Using optB88-vdW in CP2K 2026.2, we search for the biaxial strain in the (11-20) plane that brings the density of PtRu (WC type) to 15.95 g/cm³, accepting any result within 0.04 g/cm³. Only the settings -3, -1.5, 0, +1.5 and +3 % are available for runs.

The first run, at 0 %, gives 16.51 g/cm³. Our current value was too high. Physics helps here: stretching a crystal usually lowers its density. That fixes the side of the next setting, +3 %, and the run there gave 15.95 g/cm³. This lies close enough to the target value of 15.95 g/cm³, so no further runs are needed.